We search 10 crystals of four elements for an effective electron mass of 0.36 mₑ, within 0.02 mₑ. Candidates are calculated one by one with PBE in PySCF 2.15.1. PBEsol was used for the relaxation that preceded these calculations.

The table below shows the minimum direct gap of each candidate, as found in earlier calculations.

```
candidate	structure	minimum direct gap (eV)
ScAlGaN3	P3m1	2.1
Al3SbAsP	P3m1	0.7
Al3InAs2P2	Pmm2	1.4
Sr2HfPbO6	P4/mmm	1.4
YZnAgP2	P3m1	0.8
AlInAsP	Pmm2	1.1
BaZr2PbO6	Pmm2	3.6
HfTiPb2O6	P4mm	2.0
LuScAl2O6	Fm-3m	1.8
CsPbBrCl2	P4/mmm	1.4
```

Earlier results on crystals of four elements show minimum direct gap and effective electron mass rising together in most cases. So a larger minimum direct gap points to a larger effective electron mass.

The first candidate is LuScAl2O6. Its effective electron mass comes out as 0.65 mₑ. Since the value is too high, the next candidate has a smaller minimum direct gap. That is Al3SbAsP, with 0.7 eV. Its result is 0.34 mₑ. This is the crystal we looked for.